# Search among films with (11-20) faces for a target ionisation energy

Among 12 films with (11-20) faces, a crystal with an ionisation energy of 7.3 eV, within 0.1 eV, is sought. Calculations with HSE06@PBE in GPAW are carried out for one candidate after another. Relaxation of the crystal structures had been carried out with PBE in advance.

Earlier calculations provide the band gap of every candidate. The values are shown below.

\begin{tabular}{lrrr}
\hline
candidate & crystal structure & film & band gap (eV) \\
\hline
MgBe3O4(11-20) & P3m1 & 4.3 Å & 5.3 \\
CdS(11-20) & – & 8 Å, S at the surface & 2.7 \\
NaS(11-20) & P6\_3/mmc & 11.3 Å & 2.2 \\
Ga3AsP2(11-20) & P3m1 & 7.9 Å & 1.9 \\
InAlN2(11-20) & R3m & 8.3 Å & 1.7 \\
GaAs(11-20) & wurtzite & 12.2 Å & 1.6 \\
MgZnCdO3(11-20) & P3m1 & 9.4 Å & 2.2 \\
Pb2SeS(11-20) & R-3m & 8.6 Å & 1.8 \\
MgZnO2(11-20) & R3m & 9.8 Å & 3.5 \\
CdTe(11-20) & wurtzite & 7.0 Å & 2.4 \\
KNaCl2(11-20) & R-3m & 4.3 Å & 5.8 \\
LiGaS2(11-20) & R3m & 9.0 Å & 2.8 \\
\hline
\end{tabular}

The choice was guided by earlier results for films with (11-20) faces, in which the ionisation energy is mostly higher where the band gap is larger.

For the first candidate, MgZnCdO3(11-20), a value of 6.4 eV is found. A crystal with a larger band gap is required, as the last value is too low. MgZnO2(11-20), whose band gap is 3.5 eV, yields 7.0 eV. The last value lies below the target. Moving to a larger band gap, MgBe3O4(11-20) (5.3 eV) is calculated, and 7.3 eV is obtained. The target of 7.3 eV is matched within the tolerance by this crystal, and the search was closed after three runs.